Search over share of Zn replaced by Hg for a target lattice parameter a in ZnSe (wurtzite)

Calculations with PET-OMat-S+D3(BJ) in UPET serve to locate the share of Zn replaced by Hg at which ZnSe (wurtzite) reaches a lattice parameter a of 4.1943 Å, within 0.0200 Å. The available settings were limited to 0, 25, 50, 75 and 100 %.

With the setting at 25 %, the first result is 4.0698 Å. This is too low, and one run does not show which way to go, so a second run is made at 75 %. It gives 4.2511 Å. Drawing a straight line through the last two results puts the target at about 59 %. Of the available settings, 50 % is nearest, and it gives 4.1525 Å. Since the target of 4.1943 Å falls between the results for 50 % and 75 %, and no setting lies between these two, no run can meet the tolerance. Setting 50 % gives the closest value, 4.1525 Å. Interpolating linearly, the target would be reached at about 61 %.